## Dependence of the volume per atom of TaNb2WO8 (P-1) on the strain along [010] under uniaxial stress

The question here is which strain along [010] under uniaxial stress gives TaNb2WO8 (P-1) a volume per atom of 11.395 Å³, within 0.010 Å³. It is answered by a series of PBEsol calculations in the unnamed code. Calculations are available only at the settings -3, -2, -1 and 0 %.

At 0 %, the first calculation yields 11.478 Å³. The value so far is too high. Since stretching a crystal usually gives it more volume, the next run used -1 %, which gave 11.427 Å³.

A straight line fitted to the previous two runs crosses the target at about -1.6 %. The next calculation uses the closest available setting, -2 %, and yields 11.373 Å³. Between the neighbouring settings -2 % and -1 %, the result passes the target of 11.395 Å³, but neither setting gives a value within the tolerance. The closest result, 11.373 Å³, belongs to -2 %. A linear estimate between the two puts the target at about -1.6 %.